Candidates are 10 single layers that contain sulfur. Want effective electron mass at 0.29 mₑ, within 0.01 mₑ. r2SCAN+D3(BJ) in GPAW, one at a time. Earlier calculations give the band gap of each candidate. They are listed below.

| candidate | band gap (eV) |
|---|---|
| Zr2PtSnS8 | 1.22 |
| Hf3SeS5 | 1.51 |
| ZnPS3 | 2.72 |
| HfPtSe2S2 | 0.81 |
| Mo2TeSe2S | 1.44 |
| WMoS4 | 1.82 |
| GaInS3 | 2.66 |
| Hf2SnS6 | 1.45 |
| W2TeSe2S | 1.58 |
| W3SeS5 | 1.93 |

We pick using a trend seen before in single layers that contain sulfur. Those with a larger band gap mostly have a smaller effective electron mass. The trend is not assumed beyond single layers that contain sulfur. Began with W2TeSe2S, which gives 0.43 mₑ. The value is too high. With a larger band gap of 2.66 eV, GaInS3 is next and gives 0.41 mₑ. Too high. Next comes ZnPS3, whose band gap is larger at 2.72 eV. Its result is 0.29 mₑ. This is the one. We stop here.